The question was which of these 13 crystals that contain selenium reaches a band gap of 2.150 eV, give or take 0.100 eV. I worked through them one by one with vdW-DF-cx in SIESTA 5.4.2. Before these calculations I had relaxed the crystal structures with r2SCAN. The mean atomic mass is already known for every candidate, and I list it below.

| candidate | structure | mean atomic mass (u) |
|---|---|---|
| Ge7Te3Se3S | Cm | 83 |
| Ti3Se4 | C2/m | 66 |
| ZnCd2SeS2 | I-4m2 | 72 |
| Sc2PbB2Se7 | R32 | 73 |
| Mg2Zn3SeS4 | I-4m2 | 45 |
| Mg2Cd2HgSe5 | C2 | 87 |
| Ni4WMo3Se16 | C2 | 82 |
| Pb7Te3Se3S | Cm | 150 |
| Cd7Te3Se3S | Cm | 103 |
| MgZnSeS | R3m | 50 |
| Na2SeO4 | Fddd | 27 |
| Mg2Cd2HgTeSe4 | C2 | 92 |
| Mg2Cd2HgTe3Se2 | C2 | 101 |

I chose with one rule in mind: for crystals that contain selenium, earlier results show the mean atomic mass and the band gap mostly move in opposite directions, so a higher mean atomic mass points to a smaller band gap. For Pb7Te3Se3S, my first calculation, I got 0.591 eV. That was too low. I tried Cd7Te3Se3S next, with a mean atomic mass of 103 u, which is lower, and found 0.000 eV. The result for Cd7Te3Se3S moved away from the target, against the rule of thumb, so the mean atomic mass clearly isn't all that counts. I carried on with the search. As the last result was too low, the search moved to a lower mean atomic mass and took Mg2Zn3SeS4 (45 u), giving 2.526 eV. The last two points, on a straight line, suggest a mean atomic mass of about 54 u. Among those left, MgZnSeS is nearest with 50 u. It came out at 2.128 eV. So this is the crystal I was looking for, and I stopped after four runs.